The task: find the pressure at which Cs2Se (P6_3/mmc) has a density of 4.49 g/cm³, within 0.03 g/cm³. We calculate with PBE in GPAW 26.7.0. We treat the settings as a discrete list: 0, 0.5, 1 and 2 GPa. A run at any value outside this list is not possible.

The first run, at 0 GPa, gives 4.38 g/cm³.

The value so far is too low. Since pressure raises the density, we move to 0.5 GPa, which gives 4.55 g/cm³.

The target, 4.49 g/cm³, lies between the results for 0 GPa and 0.5 GPa, but neither is within the tolerance. The closest is 0.5 GPa, with 4.55 g/cm³. A straight line between the two results reaches the target at about 0.32 GPa.